Question: which of 11 crystals that contain titanium has a density of states near the Fermi level of 0.24 states/eV per atom, within 0.05 states/eV per atom? The density of states near the Fermi level is calculated with rSCAN in Quantum ESPRESSO, one candidate at a time. Before these calculations, each structure was relaxed with r2SCAN.

Each candidate's mean atomic mass, known in advance, is given below.

| candidate | structure | mean atomic mass (u) |
|---|---|---|
| Ba2TiNbO6 | P4/mmm | 51.1 |
| TiNbMoSi6 | P2 | 45.0 |
| TiNb2MoN4 | P3m1 | 48.2 |
| TiMo | CsCl type | 71.9 |
| TiPt3Si4 | Pm | 93.2 |
| TiRh | P4/mmm | 75.4 |
| TiTaMoSi6 | P2 | 54.8 |
| TiW | CsCl type | 115.9 |
| TiW | R-3m | 115.9 |
| TiTaAl3Co | Amm2 | 61.4 |
| ZrTi3Si4 | Pm | 43.4 |

In earlier results for crystals that contain titanium, mean atomic masses and densities of states near the Fermi level mostly rise together. A higher mean atomic mass thus suggests a higher density of states near the Fermi level. First candidate: TiNb2MoN4, with 0.36 states/eV per atom. The result is above the target. A lower mean atomic mass is needed, so ZrTi3Si4 (43.4 u) comes next and gives 0.28 states/eV per atom. That is the crystal we were looking for, found after two runs.